The aim was to find the strain along [0001] under uniaxial stress at which the uniaxial stress of MgCd5Te3Se3 (P3m1) reached -0.527 GPa within 0.050 GPa. This was determined from PBEsol calculations in VASP. The grid of settings comprised -1, -0.5, +0.5 and +1 % only.

The search began at -0.5 %, where the value was -0.260 GPa. The result was too high. It is known that more stretching needs more tensile stress. The search therefore moved to -1 %, and this run gave -0.519 GPa. This lay close enough to the target of -0.527 GPa, and the search stopped after two runs.